# A search for band gap among crystals of four elements

This search uses PBEsol+D3(BJ) in GPAW to calculate the band gap of 12 crystals of four elements, one at a time, until one comes to 1.7 eV within 0.1 eV. Structure relaxation was done separately, with r2SCAN, ahead of the calculations reported here. Each candidate's mean atomic mass is already available. Here they are.

| candidate | mean atomic mass (u) |
|---|---|
| Mg2Zn4Te3S3 (Cm) | 66 |
| GeSnSeS3 (P1) | 61 |
| InAu3BiSb (Cmmm) | 173 |
| Mg2GeSnO4 (Cm) | 38 |
| Al2In4Sb3P3 (Cm) | 81 |
| Zn2GaAgS4 (Pmn2_1) | 55 |
| In2CdSnO6 (P-6m2) | 56 |
| CdHgTeSe (I-4m2) | 130 |
| CdCu2GeTe4 (I-42m) | 103 |
| MgSnSeC (I2_12_12_1) | 58 |
| Al3In3As5P (Cm) | 69 |
| Al2InP2N (Imm2) | 41 |

Previous results for crystals of four elements point to a simple pattern. Where the mean atomic mass is higher, the band gap is mostly smaller, and the search follows that.

The search opens with Zn2GaAgS4, and the result is 1.5 eV. Below target. Next is Al2InP2N, chosen for its lower mean atomic mass (41 u), and it gives 0.8 eV. The value for Al2InP2N drifted away from the target despite its mean atomic mass. So mean atomic mass is not all that matters, and the search carries on. Since the value falls short, we turn to Mg2GeSnO4, with a lower mean atomic mass of 38 u. The result is 1.7 eV. That is a match, which ends the search after three runs.